Among 16 films that contain germanium, one is sought whose ionisation energy equals 4.361 eV to within 0.100 eV. Calculations with PBEsol in VASP are made for a single candidate at a time.

The band gap of each candidate is known from earlier calculations and is listed below.

```
candidate          crystal structure                              film  band gap (eV)
GeSnTe2(11-20)                   R3m                            10.7 Å           0.39
BeGeAs2(11-20)                  P3m1                             7.6 Å           0.67
GeSnO4(100)                   Pmn2_1                             4.6 Å           0.17
ZnGeAsP(11-20)                   R3m                             3.9 Å           1.11
GeSn(100)                       Pmma                   6.5 Å, H-capped           0.86
GeSn2Te2S(11-20)                P3m1                             6.3 Å           0.34
Ge4H(111)                          –  13 Å, H-capped, H at the surface           0.31
Zn2GeSn2O8(100)                 C2/m                            15.6 Å           1.79
Si3GeSnC3(11-20)                 R3m                             6.7 Å           0.25
K3AuGe4(100)                    Pmmn                            16.4 Å           0.21
GeO2(001)                     rutile                            11.6 Å           0.68
SiGe5(100)                      Imm2                   6.0 Å, H-capped           1.31
Si2Ge2SbN3O2(100)                  –           10 Å, Sb at the surface           1.09
SiGe3(11-20)                    P3m1                   7.9 Å, H-capped           1.36
HfGeO4(001)                   I4_1/a                            10.5 Å           3.61
SiGe4Sn(100)                    Imm2                   4.1 Å, H-capped           1.44
```

For films that contain germanium, previous results indicate that the ionisation energy is mostly higher where the band gap is larger, and the search makes use of this.

1. The search starts with ZnGeAsP(11-20), which gives 5.468 eV.
2. The result lies above the target. The next choice, GeSn2Te2S(11-20), has a smaller band gap of 0.34 eV and gives 4.515 eV.
3. Drawing a straight line through the two latest results gives a band gap of about 0.22 eV. K3AuGe4(100), with 0.21 eV, is the nearest of those remaining and gives 3.052 eV.
4. The result lies below the target. The next choice, Ge4H(111), has a larger band gap of 0.31 eV and gives 4.376 eV.

With this the search is complete after four runs: this is the crystal required.